Selection of crystals of space group P1 by band gap

The search seeks, among 11 crystals of space group P1, one with a band gap of 1.3 eV to within 0.1 eV, calculating each candidate in turn with PBEsol in VASP.

The table lists the mean nearest-neighbour distance of each candidate as obtained in earlier calculations.

```
candidate,mean nearest-neighbour distance (Å)
V4AlGaBi2O16,1.81
AlGa6InAs2P6,2.38
Hf3Si6Ge3N16,1.77
LiAg3C2O6,1.56
Na2Ga2Si3GeO12,1.75
Zr3HfS8,2.52
Li4AlGa3O8,1.86
Hg4Te2SeS,2.65
KNa3H4S4,1.86
Ga2In6Te6SeS,2.88
AlGa3Pb2O8,1.88
```

The choice is guided by earlier results for crystals of space group P1, in which the band gap is mostly smaller where the mean nearest-neighbour distance is larger.

1. V4AlGaBi2O16 is taken first and gives 1.7 eV.
2. The value is too high. AlGa3Pb2O8 is calculated next, because its mean nearest-neighbour distance of 1.88 Å is larger. The result is 3.6 eV.
3. The result for AlGa3Pb2O8 moved away from the target, against the rule of thumb, so mean nearest-neighbour distance is not the only factor. To lower the result, Zr3HfS8, with a larger mean nearest-neighbour distance of 2.52 Å, is calculated next: 0.5 eV.
4. The last two results, joined by a straight line, point to a mean nearest-neighbour distance near 2.35 Å. Among those left, AlGa6InAs2P6 at 2.38 Å is closest, and it gives 1.2 eV.

It is thus the crystal sought, found after four runs.